Goal: the biaxial strain in the (001) plane where ZnCdTeSe (Pmm2)'s volume per atom comes to 29.018 Å³, within 0.030 Å³. Calculations are done with r2SCAN in VASP. Runs are possible only at 0, +1, +2 and +3 %.

At 0 %, the first run gives 28.646 Å³. The current value is too low. Physics tells us that stretching a crystal usually gives it more volume. This points to +1 %, which gives 28.843 Å³.

The last two runs give a straight line. It reaches the target at about +1.9 %. We run at +2 %, the nearest setting, and get 29.037 Å³. This is within the tolerance of the target value. We stop here after three runs.